## Finding a crystal with a chosen mean nearest-neighbour distance among crystals that contain antimony

Which of 12 crystals that contain antimony has a mean nearest-neighbour distance of 2.4629 Å, within 0.0100 Å? We calculate the mean nearest-neighbour distance with GFN1-xTB in tblite, one candidate at a time. The mean atomic mass of the candidates is already available and is listed here.

| candidate | mean atomic mass (u) |
|---|---|
| Ga5SbAs6 (P31m) | 76.7 |
| Al3SbAs4 (P-43m) | 62.8 |
| Al2Ga2SbAsP2 (Pm) | 56.5 |
| Al4SbAsP2 (Cm) | 45.8 |
| In4SbP3 (Cm) | 84.2 |
| Ga2In2SbN3 (P3m1) | 66.6 |
| Ga5InSbN5 (P3m1) | 54.6 |
| AlGa4SbAs4 (R3m) | 72.7 |
| Ga5InSbAs5 (P3m1) | 80.0 |
| Ga7SbAs6 (R3m) | 75.7 |
| Ga4SbAsP2 (Cm) | 67.2 |
| Al3SbAsP3 (Pmm2) | 46.3 |

Earlier results show that, for crystals that contain antimony, the mean nearest-neighbour distance is mostly larger where the mean atomic mass is higher. This is the rule we use to pick candidates.

We begin with Al2Ga2SbAsP2, which gives 2.4144 Å. That is too low, so next we take a crystal with a higher mean atomic mass: Al3SbAs4, whose mean atomic mass is 62.8 u. It gives 2.4594 Å. This crystal matches the target of 2.4629 Å, so the search ends after two runs.